This search looks for the biaxial strain in the (0001) plane that brings the volume per atom of MgZn4O5 (R-3m) to 9.95 Å³, with a tolerance of 0.01 Å³, using MACE-MPA-0 calculations run in MACE. The available settings for this search are -1.5, -1, -0.5 and 0 %, so the answer has to be taken from these alone.

At 0 %, the starting point, the result is 10.08 Å³.

Because stretching a crystal usually gives it more volume, a result that is too high tells us which side of the range to try next. We therefore choose -1 % and obtain 9.95 Å³. The result is close enough to the target of 9.95 Å³, and the search stops after two runs.